Question: which biaxial strain in the (0001) plane brings the minimum direct gap of LaLuAl2O6 (R3) to 5.056 eV, within 0.009 eV? Method: PBE in VASP. The choice of setting is limited to -0.5, 0, +0.5 and +1 %.

The search starts at 0 %. The result there is 5.116 eV. This is too high. One run does not show which way to go, so a second run is made at +1 %. It gives 5.030 eV. The last two points, joined by a straight line, meet the target at about +0.70 %. The closest setting on offer is +0.5 %. There the value is 5.075 eV. The target of 5.056 eV is bracketed by +0.5 % and +1 %. These are adjacent settings. Neither result lies within the tolerance. +0.5 % gives the closest value, 5.075 eV. On a straight line between the two, the target is reached at about +0.71 %.